We look for a crystal with a formation energy of -0.2411 eV/atom, give or take 0.0500 eV/atom, among 14 crystals that contain antimony. The formation energy is computed for one candidate after another, with r2SCAN in GPAW 26.7.0.

The mean atomic mass of each candidate is known beforehand and is shown below.

| candidate | mean atomic mass (u) |
|---|---|
| Zn6Sb3As (R-3m) | 83.25 |
| SrHfSb2S2 (P4mm) | 95.62 |
| In6Sb5As (Cm) | 114.39 |
| Al3GaSb2As2 (Pm) | 68.00 |
| Al2Ga5In3Sb10 (Pm) | 98.23 |
| Al6Sb2P3N (P3m1) | 42.70 |
| AlIn2SbAs2 (P3m1) | 88.04 |
| VRh12Sb3 (Im-3m) | 103.20 |
| AlGa2SbP2 (I-4m2) | 58.36 |
| KCdSb (P4/nmm) | 91.09 |
| Cs2AgSbCl6 (Fm-3m) | 70.81 |
| AlInSbP (P-4m2) | 73.63 |
| RuSb2 (Pnnm) | 114.86 |
| SbF3 (Fm-3m) | 44.69 |

In earlier results for crystals that contain antimony, the ones whose mean atomic mass is higher mostly have a formation energy that is higher, so the mean atomic mass is a useful guide here.

To start, we calculate KCdSb and get -0.5183 eV/atom. Too low a value calls for a higher mean atomic mass. The candidate VRh12Sb3, with 103.20 u, is calculated next and gives -0.2986 eV/atom. A straight line through the last two results puts the target at a mean atomic mass of about 106.37 u. Of the candidates left, In6Sb5As comes nearest (114.39 u), and it gives -0.2643 eV/atom. That matches the target of -0.2411 eV/atom, and the search ends after three runs.